Strain along [001] under uniaxial stress required for a target mean nearest-neighbour distance in Si3Ge3N8 (C2)

The question here is at which strain along [001] under uniaxial stress the mean nearest-neighbour distance of Si3Ge3N8 (C2) reaches 1.766 Å, within 0.001 Å. Calculations with PET-OMat-S in UPET are used to answer it. The available settings are limited to -4.5, -3, -1.5 and 0 %, and no runs are possible between or beyond them.

The first run, at 0 %, gives 1.773 Å. With the result too high, the choice of the next setting follows from the fact that stretching a crystal usually moves its atoms apart. Running -1.5 % gives 1.769 Å. From the last two runs, a linear estimate places the target near -2.6 %. The run at -3 %, the nearest available setting, gives 1.766 Å. This meets the tolerance, and no further runs are needed.